Calculations with PBE in Quantum ESPRESSO 7.5, one candidate at a time, are to find which of 14 crystals that contain aluminium has an effective hole mass of 0.94 mₑ within 0.10 mₑ. Earlier calculations supply the band gap of the candidates, which the table below collects.

| candidate | band gap (eV) |
|---|---|
| SrZrAl6O12 (C2) | 3.22 |
| YSc2AlN4 (P2/m) | 0.33 |
| ScAlO3 (Cc) | 4.19 |
| Sc5AlIn2N8 (P3m1) | 1.54 |
| Al2Ga3AsP4 (Imm2) | 1.41 |
| Al3Ga3In2N8 (Pm) | 1.05 |
| Al2B4P5N (Cm) | 0.96 |
| ScAlCl6 (R-3) | 3.01 |
| YSc2AlN4 (I-4m2) | 0.47 |
| AlIn2BN4 (I-42m) | 0.80 |
| YAl3B2N6 (P3m1) | 2.27 |
| Al4AsP3 (R3m) | 1.35 |
| YAlN2 (C2/m) | 1.97 |
| Li2AlAgN2 (Pmn2_1) | 0.37 |

Earlier results for crystals that contain aluminium show that those with a larger band gap mostly have a larger effective hole mass. The choice of candidate follows this rule.

The calculation for Al3Ga3In2N8, taken first, yields 0.59 mₑ. Since the result is too low, Sc5AlIn2N8 is taken next, with its larger band gap of 1.54 eV. It gives 0.98 mₑ. This crystal is therefore the one sought, found after two runs.